Which of these 14 crystals that contain niobium reaches a density of states near the Fermi level of 0.82 states/eV per atom, to within 0.03 states/eV per atom? Candidates were calculated one by one, r2SCAN in VASP 6.6.1. For reference, here is the volume per atom of every candidate, taken from earlier calculations:

```
candidate           volume per atom (Å³)
ZrNbW (Imma)                        19.3
NbRh6Mo (P-6m2)                     14.3
Ta3Nb3Zn4 (Amm2)                    16.4
Ta5NbN3 (Cm)                        13.4
Ti2NbGe6 (C222)                     15.9
NbAl2 (fluorite)                    20.1
TiTaNb2N4 (P4mm)                    10.5
NbW2 (cubic Laves)                  17.5
ZrNbV2Si4 (Pmm2)                    15.1
NbGeSnC (Pmm2)                      19.7
NbPt (NiAs type)                    19.0
NbAlRu2 (Heusler)                   14.6
NbVN2 (P3m1)                        12.0
TiNb2CN2 (I4/mmm)                   10.6
```

For crystals that contain niobium, previous results show a trend: larger volume per atom, mostly higher density of states near the Fermi level. The choice of candidates follows it.

1. The calculated density of states near the Fermi level of Ta5NbN3, the first candidate, is 0.33 states/eV per atom.
2. Too low, so next a crystal with a larger volume per atom: ZrNbW (19.3 Å³), which gives 1.05 states/eV per atom.
3. From a straight-line estimate the target should lie at a volume per atom of about 17.4 Å³. Next is NbW2 (17.5 Å³), giving 1.00 states/eV per atom.
4. Too high. Moving to a smaller volume per atom, I ran Ti2NbGe6 (volume per atom 15.9 Å³) and got 0.32 states/eV per atom.
5. A straight line through the last two results puts the target at a volume per atom of about 17.1 Å³. The closest remaining candidate is Ta3Nb3Zn4 (16.4 Å³), which gives 0.81 states/eV per atom.

This crystal meets the target within the tolerance. Total: five runs.